Among 10 crystals that contain bismuth, we looked for a bulk modulus of 88 GPa, within 4 GPa. The bulk modulus was computed with MACE-MPA-0 in MACE for one candidate at a time. We list below the formation energy of each candidate. The values come from earlier calculations.

```
candidate  structure  formation energy (eV/atom)
RbRu2BiO6     P4/mmm                       -1.18
Ba2ScBiO6     P4/mmm                       -2.51
Ga2BiAs         P3m1                       -0.10
In3BiAsP        Imm2                       -0.12
LiSn2BiO6     P4/mmm                       -1.53
Li6BiAs       P4/mmm                       -0.59
Bi4TeSeO4       C2/m                       -1.06
Na2Sn5Bi      I4/mmm                       -0.12
CuPdSnBi        P3m1                       -0.19
KTl2Bi3S6       C2/m                       -0.56
```

For crystals that contain bismuth, earlier results show that the bulk modulus is mostly lower where the formation energy is higher. The search made use of this.

CuPdSnBi was calculated first. It gives 74 GPa. The value is too low. The next candidate, KTl2Bi3S6, has a lower formation energy of -0.56 eV/atom and gives 39 GPa. The result for KTl2Bi3S6 moved away from the target, against the rule of thumb. The formation energy is not all that counts. To raise the result, we chose LiSn2BiO6, whose formation energy is lower (-1.53 eV/atom). This gives 150 GPa. A linear estimate places the target near a formation energy of -0.99 eV/atom. The closest remaining candidate is Bi4TeSeO4, with -1.06 eV/atom, which gives 86 GPa. With 86 GPa, Bi4TeSeO4 meets the target. This took four runs.